## Screening crystals that contain tin for a target band gap

I am looking for a crystal among 14 crystals that contain tin whose band gap is 2.01 eV, give or take 0.10 eV. Each candidate is calculated separately with HSE06 in the unnamed code. Before these calculations, all structures had been relaxed with r2SCAN. For each candidate I already have the mean atomic mass:

| candidate | structure | mean atomic mass (u) |
|---|---|---|
| Zn2GeSnAs4 | I-4 | 78 |
| ZnAu2SnS4 | I-42m | 88 |
| Be2SiSnP4 | I-4 | 36 |
| ZrSnS4 | I-4 | 56 |
| MgAg2SnS4 | I-42m | 61 |
| FeSn | P6/mmm | 87 |
| Cd2SnO4 | Pbam | 58 |
| Nb6AlSnC2 | Fm-3m | 73 |
| KSn2Cl5 | I4/mcm | 57 |
| Ni3Sn | P6_3/mmc | 74 |
| Mg2PtSn | P6_3/mmc | 91 |
| InAg6Sn | Fm-3m | 110 |
| SiSn | wurtzite | 73 |
| NiSnSb | half-Heusler | 100 |

Earlier results for crystals that contain tin show that those with a higher mean atomic mass mostly have a smaller band gap. This relation guides the choice among the candidates. I began with SiSn. Its band gap comes out as 0.73 eV. Since the result is below the target, I picked a crystal with a lower mean atomic mass: ZrSnS4, at 56 u. It gives 2.41 eV. A linear estimate from the last two results points to a mean atomic mass near 60 u. The closest remaining crystal is MgAg2SnS4, at 61 u, which gives 1.64 eV. Linear estimate from the last two results: a mean atomic mass of about 59 u. Nearest remaining candidate: Cd2SnO4, with 58 u. Result: 2.05 eV. This crystal meets the criterion, so I stopped after four runs.